**Selecting among films with (11-20) faces by ionisation energy**

The aim here is to find which of 13 films with (11-20) faces has an ionisation energy of 6.147 eV within 0.060 eV, calculating the ionisation energy with LDA in CP2K 2026.2 for one candidate at a time. The geometries were taken from an earlier relaxation with r2SCAN. Earlier calculations give the band gap of every candidate, and these values are collected in the following table.

```
candidate          crystal structure             film  band gap (eV)
SiSn(11-20)                 wurtzite  8.4 Å, H-capped          1.517
Al3Ga2As5(11-20)                 R3m            6.0 Å          0.349
CdPbSeS(11-20)                   R3m            6.1 Å          1.378
CaZrNi2Sb2(11-20)                R3m            8.7 Å          0.188
MgCdS2(11-20)                    R3m            6.1 Å          2.190
Mg3Se2S(11-20)                  P3m1            4.1 Å          2.733
Sn2Pb3Se4S(11-20)                R3m            8.5 Å          0.874
Ga4CdAs4S(11-20)                 R3m            8.0 Å          1.259
ScAl2InN4(11-20)                P3m1            5.0 Å          0.967
Al2O3(11-20)                     R3m            9.1 Å          3.323
MgHgTe2(11-20)                   R3m            4.6 Å          2.049
ZnGeN2(11-20)                    R3m            4.8 Å          0.517
Cd2SeS(11-20)                   P3m1            6.3 Å          1.777
```

Among films with (11-20) faces, a larger band gap has mostly gone along with a higher ionisation energy in earlier results, which served as a guide in this search. Starting with Ga4CdAs4S(11-20), the calculation yields 5.236 eV. The value is too low, which points to a crystal with a larger band gap, and MgCdS2(11-20), whose band gap is 2.190 eV, yields 6.125 eV. The value is close enough to 6.147 eV to identify this crystal as the one sought, after two runs.